Aim: find the pressure at which Ba2CdTeS6 (I4/m) has a volume per atom of 25.386 Å³ (tolerance 0.080 Å³). Method: LDA, run in SIESTA. Only 0, 1.5, 3 and 4.5 GPa can be run, and nothing else is available.

Starting at 3 GPa gives 24.156 Å³. As the value is too low and pressure lowers the volume per atom, the search moves to 1.5 GPa. This gives 24.710 Å³. Drawing a straight line through the last two points puts the target near -0.3 GPa. The closest setting on offer is 0 GPa. Result: 25.357 Å³. Inside the tolerance, so search finished. Total: three runs.